**Selection by substitution energy from selenium-doped crystals**

Which of 11 selenium-doped crystals has a substitution energy of 5.70 eV, within 0.30 eV? Substitution energy is calculated for one candidate at a time with HSE06 in the unnamed code.

Earlier calculations give the following change in volume per atom for each candidate.

| candidate | crystal structure | defect | change in volume (%) |
|---|---|---|---|
| Ca2SiO4 | I4/mmm | Se-doped, cell of 35 atoms | 8.7 |
| GaTe | rock salt | Se-doped, cell of 32 atoms | -1.1 |
| YGaO3 | P6_3cm | Se-doped, cell of 30 atoms | 5.4 |
| NbTe2 | C2/m | Se-doped, cell of 27 atoms | -0.6 |
| Nb4O5 | P4_2/nmc | Se-doped, cell of 36 atoms | 3.5 |
| AlCuO2 | P6_3/mmc | Se-doped, cell of 32 atoms | 5.2 |
| InCuO2 | R-3m | Se-doped, cell of 28 atoms | 5.0 |
| MgSiO3 | Pnma | Se-doped, cell of 40 atoms | 6.3 |
| Zn2BiSbO6 | R-3 | Se-doped, cell of 30 atoms | 8.4 |
| Cu2GeS3 | Imm2 | Se-doped, cell of 30 atoms | 1.1 |
| CdSiP2 | I-42d | Se-doped, cell of 40 atoms | 0.2 |

Among selenium-doped crystals, a larger change in volume per atom has mostly gone with a higher substitution energy in earlier results, and the search uses this.

The first candidate is Se-doped MgSiO3. Its substitution energy is 8.56 eV. Above target. A candidate with a smaller change in volume per atom is taken: Se-doped Nb4O5, change in volume per atom = 3.5 %, giving 5.64 eV. With 5.64 eV, Se-doped Nb4O5 meets the target of 5.70 eV after two runs.